We now ask which of 8 crystals that contain bismuth has a density of 6.6 g/cm³, within 0.1 g/cm³, calculating the density for one candidate at a time with PET-OMAD-S in UPET. The mean atomic mass of each candidate is known beforehand and is listed below.

```
candidate   structure  mean atomic mass (u)
TiAlBi2O6         R-3                  58.9
BaSrBi6        P4/mmm                 184.9
Bi2Se        I4_1/amd                 165.6
HgSiBi2          P3m1                 161.7
AlBiO3            R3c                  56.8
Li2Mg2BiAs      P-4m2                  57.7
Hg2BiSbAs2         Pm                 147.0
PdBi2            C2/m                 174.8
```

Among crystals that contain bismuth, a higher mean atomic mass has mostly gone together with a higher density in earlier results. We use this trend to decide which candidate to try next.

Our first choice is BaSrBi6, for which we obtain 9.7 g/cm³.

Since the result is too high, Li2Mg2BiAs comes next. Its mean atomic mass of 57.7 u is lower. The calculation gives 4.3 g/cm³.

Since the value is too low, the search turns to a higher mean atomic mass, choosing Hg2BiSbAs2 (147.0 u). It gives 9.1 g/cm³.

As the last result is too high, we pick TiAlBi2O6, whose mean atomic mass of 58.9 u is lower, and find 8.6 g/cm³.

So the search comes to an end without finding the crystal. If the guiding rule holds, its mean atomic mass ought to lie between 57.7 u and 58.9 u, and the results gathered so far agree with that, but no candidate we have not yet tried has a mean atomic mass in this range. The closest value we obtained was 8.6 g/cm³, for TiAlBi2O6.